The aim is to find the pressure at which Si7PbC8 (P3m1) reaches a mean nearest-neighbour distance of 1.8963 Å, to within 0.0030 Å. We use PET-OMat-S calculations, run in UPET. The workflow supports runs at 0, 5, 10 and 20 GPa and at no other settings.

We start at 0 GPa, which gives 1.9100 Å. With the value too high at this point, the physics helps: pressure usually brings the atoms closer together. Following that, the next setting is 10 GPa, which gave 1.8825 Å. The linear estimate from the last two runs is about 5.0 GPa. The nearest setting we can use is 5 GPa, and it gives 1.8955 Å. That is inside the tolerance for a target of 1.8963 Å, so we stop after three runs.

For reference, here are all the runs described above, in the order we made them.

| pressure (GPa) | mean nearest-neighbour distance (Å) |
|---|---|
| 0 | 1.9100 |
| 10 | 1.8825 |
| 5 | 1.8955 |